Target: a mean nearest-neighbour distance of 2.7223 Å for GeSn3Se4 (R3m), with a tolerance of 0.0005 Å. We vary the strain along [0001] under uniaxial stress and calculate each case with r2SCAN in GPAW. The settings we can actually compute are -0.5, 0, +0.5 and +1 %, and no others.

Starting from 0 %, we obtain 2.7290 Å. Too high, and with a single point the direction is unclear. A second run at +1 % gives 2.7225 Å. That lands within the tolerance around the target 2.7223 Å, and we stop.